# Be2C (antifluorite): which pressure gave the density we were after

We wanted to find the pressure at which Be2C (antifluorite) had a density of 2.624 g/cm³, give or take 0.010 g/cm³. For that we ran PET-OMAD-S in UPET. Only the settings 0, 5, 10, 15 and 20 GPa are admissible for the calculations.

We started at 0 GPa and got 2.483 g/cm³. At this point the value was too low. We knew that pressure raises the density, so we moved to 5 GPa, which gave 2.545 g/cm³.

Joining the last two results with a straight line pointed to about 11.4 GPa for the target. The run at 10 GPa, the nearest available setting, gave 2.603 g/cm³. The direction was right but the step was too short. The next run, further on at 15 GPa, gave 2.656 g/cm³. We had bracketed 2.624 g/cm³ between the neighbouring settings 10 GPa and 15 GPa, but both results missed it by more than the tolerance. 10 GPa was the closer, with 2.603 g/cm³. If we drew a straight line between the two, it met the target at around 12.0 GPa.